This report covers a search for the thickness of a film with (110) faces that gives InN (zinc blende) a band gap of 1.158 eV within 0.040 eV, based on revTPSS calculations in VASP 6.6.1. The crystal structures were relaxed with PBEsol beforehand. Runs can only be made at the following settings: 3.5, 7.1, 10.6 and 14.1 Å.

The first run, at 14.1 Å, gives 0.316 eV. Setting 10.6 Å was chosen next. The first run, at the end of the available range, had given a value below the target, which leaves only settings on one side. The run with 10.6 Å gives 0.445 eV. The change was in the right direction but too small, so 3.5 Å is run next and gives 1.181 eV. This is within tolerance of the target, and the search ends.